The question considered here is which pressure gives Ba2NbBiO6 (P4/mmm) a lattice parameter c of 8.61 Å, to within 0.01 Å. It is answered with PBE calculations carried out in Quantum ESPRESSO 7.5. The set of settings at which calculations were possible is limited to 0, 1.5, 3, 4.5 and 6 GPa.

The starting point is 6 GPa, for which the calculation returns 8.51 Å. Given that the present result is too low, and given that pressure usually shortens the lattice parameters, the appropriate next setting is 4.5 GPa. It gives 8.54 Å. A straight line through the preceding two runs meets the target at approximately 1.0 GPa. Since 1.5 GPa is the nearest setting available, the calculation is made there, giving 8.61 Å. Since this agrees with the target of 8.61 Å to within the tolerance, the search concludes after three runs.